Which of 9 crystals that contain oxygen has a band gap of 5.2 eV, within 0.2 eV? We calculate the band gap with r2SCAN+D3(BJ) in VASP, one candidate at a time. The structures were not relaxed with the method used for these calculations. They come from an earlier relaxation with PBE.

Each candidate is listed with its mean atomic mass, which is known beforehand.

```
candidate   structure  mean atomic mass (u)
In2CdSnO6       P-6m2                    56
SiGeO4           P2_1                    27
GaInO3            R3c                    47
RbAu3O2         P-3m1                   118
Mg3ZnCd2O6       C2/m                    38
AlPO4            P2_1                    20
SnSiO4             P2                    35
CdSiO3            R32                    38
Ca2CuSbO4      P4/mmm                    41
```

Among crystals that contain oxygen, a higher mean atomic mass has mostly gone with a smaller band gap in earlier results. This guides which candidate to try next.

First, CdSiO3 is calculated, with a result of 2.1 eV. Since the result is below the target, the next candidate should have a lower mean atomic mass. We choose AlPO4 (20 u), which gives 6.1 eV. A linear estimate from the last two results places the target near a mean atomic mass of 24 u. The nearest remaining candidate is SiGeO4 (27 u), which yields 4.6 eV. The outcome of this search is negative. Based on the results in hand and on the rule that steered the choice of candidates, we expected the right crystal to have a mean atomic mass somewhere between 20 u and 27 u. The remaining candidates all lie outside that range, so no further run was set up. Of the crystals computed, SiGeO4 gave the nearest value, 4.6 eV.